Which of the 12 crystals of space group I4_1/amd that contain boron reaches a formation energy of −0.71 eV/atom, within 0.09 eV/atom? To answer this, MACE-MPA-0 calculations in MACE are run for one candidate at a time.

The table below lists the mean nearest-neighbour distance for each candidate, taken from earlier calculations.

```
candidate  mean nearest-neighbour distance (Å)
TaB2                                      2.00
NbBO4                                     1.58
FeB                                       1.94
MoB                                       2.09
NbBS4                                     2.02
ReB                                       2.02
TiB2                                      1.94
MoB2                                      1.96
WB                                        2.11
TaBO4                                     1.58
CrB                                       1.96
NbB2                                      2.00
```

For crystals of space group I4_1/amd that contain boron, earlier results point to a link: a larger mean nearest-neighbour distance usually comes with a higher formation energy. The search uses this as a guide.

First in line is NbBS4, whose formation energy is −0.56 eV/atom. The value lies above the target, so the search turns to a smaller mean nearest-neighbour distance and takes NbB2, at 2.00 Å. This gives −0.72 eV/atom. This crystal is the one the search was looking for, found after two runs.